## Finding the strain along [11-20] under uniaxial stress that sets the uniaxial stress of MnO (R-3m)

We seek the strain along [11-20] under uniaxial stress that brings the uniaxial stress of MnO (R-3m) to -2.5 GPa. The tolerance is 0.4 GPa. Calculations use PBEsol in VASP 6.6.1. Calculations are available only at -2, -1, +1 and +2 %.

We start at +2 %. This gives 3.0 GPa. So far the value is too high. The next setting is -1 %, chosen because more stretching needs more tensile stress. It gives -1.7 GPa.

The last step went the right way but not far enough. The next run, at -2 %, gives -3.5 GPa. No setting meets the tolerance. The target of -2.5 GPa lies between the results for -2 % and -1 %, two neighbouring settings. The closer one is -1 %, with -1.7 GPa. A straight line between the two results reaches the target near -1.4 %.

A full list of the runs, in order, is given below.

| strain (%) | uniaxial stress (GPa) |
|---|---|
| 2 | 3.0 |
| -1 | -1.7 |
| -2 | -3.5 |